Which of these 8 crystals that contain indium has a density of states near the Fermi level of 0.40 states/eV per atom, give or take 0.01 states/eV per atom? One candidate at a time, PBE calculations in SIESTA answer that. Before these runs, all structures were relaxed with r2SCAN. Already known for every crystal is the mean atomic mass, given in the table below.

```
candidate	mean atomic mass (u)
In2CuAg (P3m1)	100
Ba2VInO6 (P4/mmm)	54
InAuPd2Sn (P3m1)	129
In2CdGeO6 (P-6m2)	51
In2CdSnO6 (P-6m2)	56
In2SbN (R3m)	91
In5AgTe3 (P-62m)	118
HfIn2CdO6 (P-6m2)	62
```

Among crystals that contain indium, a higher mean atomic mass mostly goes with a higher density of states near the Fermi level, at least in earlier results. That is a useful guide here.

First up is In5AgTe3, which gives 0.36 states/eV per atom.

With the last result too low, InAuPd2Sn follows (mean atomic mass 129 u, which is higher), and it gives 0.40 states/eV per atom.

This crystal matches 0.40 states/eV per atom within tolerance, which ends the search.